Here the density of Ta2VMoC4 (C2/m) should come out at 11.3 g/cm³, within 0.1 g/cm³. The unknown is the biaxial strain in the (001) plane. We search for it with PBE runs in CP2K. Runs are only possible at -1, 0, +1 and +2 %.

The first run is at 0 %. It gives 11.1 g/cm³. The result so far is too low. Physics gives a guide here: stretching a crystal usually lowers its density. Following it, we choose -1 % and obtain 11.3 g/cm³. This is within the tolerance, so the search ends.